### Elastic constant C13 screening of crystals that contain yttrium against a target value

Which of 11 crystals that contain yttrium has an elastic constant C13 of 89.1 GPa, within 2.0 GPa? To answer this, candidates are calculated one after another using PET-OMat-S+D3(BJ) in UPET.

Earlier calculations give the following values of mean nearest-neighbour distance for the candidates.

| candidate | structure | mean nearest-neighbour distance (Å) |
|---|---|---|
| YSc5N6 | P4/mmm | 2.2192 |
| YScN2 | R3m | 2.1378 |
| Y4AlGaN6 | R3 | 2.0501 |
| YIn5N6 | P-3m1 | 2.3511 |
| Y2Ni2SiTe | R3m | 2.5875 |
| YAgTeSe | R3m | 2.8920 |
| YAlGa2N4 | I-4 | 1.9700 |
| YScN2 | P-4m2 | 2.1579 |
| LuY2Ni3Sb3 | P3m1 | 2.6835 |
| YGaN2 | P-4m2 | 2.0734 |
| Y2Sc3In2N7 | R3m | 2.2995 |

In earlier work on crystals that contain yttrium, those with a larger mean nearest-neighbour distance were mostly found to have a lower elastic constant C13. Candidates are picked with this in mind.

Y2Ni2SiTe is taken first, and its elastic constant C13 is 72.7 GPa.

Since the result is below the target, YIn5N6 is chosen next for its smaller mean nearest-neighbour distance of 2.3511 Å. Its result is 79.5 GPa.

Drawing a straight line through the two latest results gives a mean nearest-neighbour distance of about 2.0174 Å. Y4AlGaN6, with 2.0501 Å, is the nearest of those remaining and gives 106.0 GPa.

A straight line through the two most recent results gives an estimated mean nearest-neighbour distance of 2.2421 Å for the target. YSc5N6, whose mean nearest-neighbour distance of 2.2192 Å is the nearest available, gives 90.6 GPa.

This crystal is therefore the one being looked for.